ZrSiO4 (I-4m2): adjusting thickness of a film with (100) faces to reach a required ionisation energy

Problem: determine the thickness of a film with (100) faces that gives ZrSiO4 (I-4m2) an ionisation energy of 7.09 eV ± 0.02 eV. Method: HSE06@PBE, as run in GPAW 26.7.0. Structural relaxation preceded the calculations and was done with PBEsol. For this question, the available settings are 3.7, 5.6, 7.4 and 9.3 Å only.

Starting at 3.7 Å, the calculation gives 8.59 eV. An extreme setting was used first, and the value it produced is above the target. Because no setting lies further out, the search proceeds inward to 7.4 Å, which gives 7.08 eV. This agrees with the target of 7.09 eV to within the tolerance, which ends the search after two runs.